Here the task is to find, among 15 crystals of two elements, a crystal whose density is 2.907 g/cm³, with a tolerance of 0.300 g/cm³. Each candidate is calculated separately with BEEF-vdW, running VASP 6.6.1.

The table below lists the mean atomic mass of each candidate, which is already known.

```json
[
  {"candidate": "W3N (P6_322)", "mean atomic mass (u)": 141},
  {"candidate": "Ta2O5 (C2/c)", "mean atomic mass (u)": 63},
  {"candidate": "ZrSe (NiAs type)", "mean atomic mass (u)": 85},
  {"candidate": "FeCo (CsCl type)", "mean atomic mass (u)": 57},
  {"candidate": "MgO (R3m)", "mean atomic mass (u)": 20},
  {"candidate": "Ta2O5 (Pbam)", "mean atomic mass (u)": 63},
  {"candidate": "ZrO2 (P2_1/c)", "mean atomic mass (u)": 41},
  {"candidate": "MoP2 (C2/m)", "mean atomic mass (u)": 53},
  {"candidate": "Si3As4 (P6_3/m)", "mean atomic mass (u)": 55},
  {"candidate": "Ti3Ir (Pm-3n)", "mean atomic mass (u)": 84},
  {"candidate": "Mg2C3 (Pnnm)", "mean atomic mass (u)": 17},
  {"candidate": "VCo2 (Immm)", "mean atomic mass (u)": 56},
  {"candidate": "Nb2Ru (I4/mmm)", "mean atomic mass (u)": 96},
  {"candidate": "MoC (WC type)", "mean atomic mass (u)": 54},
  {"candidate": "Ti3Ru4 (I4/mmm)", "mean atomic mass (u)": 78}
]
```

I rely on a pattern seen earlier for crystals of two elements: those with a higher mean atomic mass mostly show a higher density.

For FeCo, the first candidate, I find 8.218 g/cm³. Too high, then. I move to Mg2C3, whose mean atomic mass is lower at 17 u, and get 2.202 g/cm³. A straight line through the last two results puts the target at a mean atomic mass of about 22 u. Of the crystals left, MgO comes nearest, at 20 u, and it gives 2.725 g/cm³. That is within the tolerance, so this is the crystal I was looking for.